Matching a wanted net spin moment per atom within crystals of space group P4/mmm

rev-vdW-DF2 calculations in VASP, one candidate at a time, seek a net spin moment per atom of 0.233 μB (within 0.040 μB) among 9 crystals of space group P4/mmm. All calculations use structures relaxed earlier with PBEsol. The density of states near the Fermi level of each candidate is known from earlier calculations:

| candidate | DOS within 0.2 eV of the Fermi level (states/eV per atom) |
|---|---|
| NiPt | 1.6 |
| Al2CoCu | 0.5 |
| NiAg | 1.2 |
| FeCo3 | 1.1 |
| Co5Si3Ge2 | 0.7 |
| Mn3NiN | 0.9 |
| V2MnCo | 0.9 |
| La2AlFeO6 | 0.3 |
| La2AlRuO6 | 0.3 |

Among crystals of space group P4/mmm, those with a higher density of states near the Fermi level have mostly had a larger net spin moment per atom in earlier results, and the choice of candidates follows this. First candidate: Mn3NiN, giving 0.920 μB. Too high. Next is La2AlFeO6, whose density of states near the Fermi level is lower at 0.3 states/eV per atom, giving 0.223 μB. The value falls inside the tolerance, so the search stops with this crystal.